Using PET-MAD-S 1.6 in UPET, I went through 14 crystals that contain sulfur one at a time to find one with a maximum zone-centre phonon frequency without LO shift of 298.5 cm⁻¹, allowing 30.0 cm⁻¹. I started from the volume per atom values that earlier calculations had produced for the candidates:

```json
[
  {"candidate": "MgHgS2", "structure": "P-4m2", "volume per atom (Å³)": 24.332},
  {"candidate": "WCS", "structure": "C2/m", "volume per atom (Å³)": 11.741},
  {"candidate": "YAgSO", "structure": "I-4m2", "volume per atom (Å³)": 17.962},
  {"candidate": "Mg2GaAuS4", "structure": "I-42m", "volume per atom (Å³)": 21.919},
  {"candidate": "Cs4SeS4", "structure": "P-43m", "volume per atom (Å³)": 37.788},
  {"candidate": "Zn2TeS", "structure": "P3m1", "volume per atom (Å³)": 23.960},
  {"candidate": "Zn5SeS4", "structure": "R3m", "volume per atom (Å³)": 20.208},
  {"candidate": "TiCdCu2S4", "structure": "I-42m", "volume per atom (Å³)": 20.023},
  {"candidate": "SrTi2PbS6", "structure": "P4/mmm", "volume per atom (Å³)": 21.705},
  {"candidate": "NaAlSeS", "structure": "R3m", "volume per atom (Å³)": 25.579},
  {"candidate": "Ga2CS", "structure": "P3m1", "volume per atom (Å³)": 16.018},
  {"candidate": "LiSbS2", "structure": "R3m", "volume per atom (Å³)": 24.947},
  {"candidate": "TeS2", "structure": "P4_32_12", "volume per atom (Å³)": 27.050},
  {"candidate": "LiCSN", "structure": "P6_3mc", "volume per atom (Å³)": 20.504}
]
```

I relied on a trend seen in earlier results for crystals that contain sulfur: a larger volume per atom mostly came with a lower maximum zone-centre phonon frequency without LO shift.

The first candidate was Ga2CS, and its maximum zone-centre phonon frequency without LO shift came out as 642.6 cm⁻¹. That was too high, so I took a crystal with a larger volume per atom next: Zn5SeS4, with a volume per atom of 20.208 Å³. It gave 331.9 cm⁻¹. From a linear estimate based on the last two results, the target corresponded to a volume per atom of roughly 20.658 Å³. The closest remaining candidate was LiCSN, at 20.504 Å³, which gave 2136.3 cm⁻¹. The step to LiCSN led away from the target, against expectation, so the volume per atom did not tell the whole story. The search continued. Since the value was too high, I went for TeS2, with a larger volume per atom of 27.050 Å³. It came out at 351.8 cm⁻¹. Too high, so I moved to a larger volume per atom and tried Cs4SeS4, whose volume per atom is 37.788 Å³. The result was 275.3 cm⁻¹. Since that was close enough to 298.5 cm⁻¹, this crystal was the one sought.